# Screening crystals of four elements by minimum direct gap

The question is which of 12 crystals of four elements has a minimum direct gap of 3.61 eV, within 0.10 eV. The minimum direct gap is calculated with HSE06 in VASP 6.6.1, one candidate at a time. The structures used here come from an earlier relaxation with r2SCAN. Below is the mean atomic mass of each candidate, known before the search.

```
candidate,structure,mean atomic mass (u)
ZrHfGe2O6,Pmm2,51
AlGa3TlN5,R3m,51
BeAg2SnSe4,I-4,82
Cd3HgTe2Se2,P3m1,119
NaLaTi2O6,Imm2,35
ScV2GaO8,P-1,29
SrCuTeF,P4/nmm,74
Li2GaInS4,I-42m,41
Sc4ZnAs4S,R3m,58
Ba2MgWO6,Fm-3m,58
In2CdGeAs4,I-42m,89
NaCNO,R3m,16
```

Among crystals of four elements, a higher mean atomic mass usually goes with a smaller minimum direct gap. The search uses this to pick the next candidate. The first crystal tried is In2CdGeAs4, with a minimum direct gap of 0.40 eV. This lies below the target. Next is NaLaTi2O6, whose mean atomic mass is lower, at 35 u. Its result is 3.52 eV. The result is within the tolerance of the target. This crystal is the answer, found after two runs.